## Target shear modulus: a search over crystals that contain lithium

The aim is to find, among 11 crystals that contain lithium, one with a shear modulus of 35 GPa (tolerance 2 GPa). Each candidate is calculated in turn with PET-OMat-S in UPET. Earlier calculations give the mean nearest-neighbour distance of each candidate:

```
candidate           mean nearest-neighbour distance (Å)
NaLi2LaP2 (P-3m1)                                2.6897
Li6CoAs2 (P-62m)                                 2.6545
LiY3Mg2Pd2 (R-3m)                                2.8826
Li3Hf2Ir3B (R3m)                                 2.2306
LiFeF4 (Cmmm)                                    1.9587
LiPd2Sn (Heusler)                                2.7495
Li6ZnAg (R-3m)                                   2.7731
Li2ScTaRh4 (R-3m)                                2.6185
Li4Mg3Bi (Im-3m)                                 2.9835
Li2GaPTe (P4/mmm)                                2.5667
BaCaLi2As2 (P-3m1)                               2.8490
```

The choice is guided by earlier results for crystals that contain lithium: where the mean nearest-neighbour distance is larger, the shear modulus is mostly lower. The search begins with Li6ZnAg, at 7 GPa. Too low. Next is Li3Hf2Ir3B, with the smaller mean nearest-neighbour distance of 2.2306 Å, giving 66 GPa. By a straight line through the last two results, the target lies at a mean nearest-neighbour distance of about 2.5156 Å. The closest remaining crystal, Li2GaPTe (2.5667 Å), gives 16 GPa. After three runs, the search stops without a find. Going by the results and the search rule, the mean nearest-neighbour distance should be between 2.2306 Å and 2.5667 Å, and none of the remaining candidates has a value in that range. The closest was Li2GaPTe, with 16 GPa.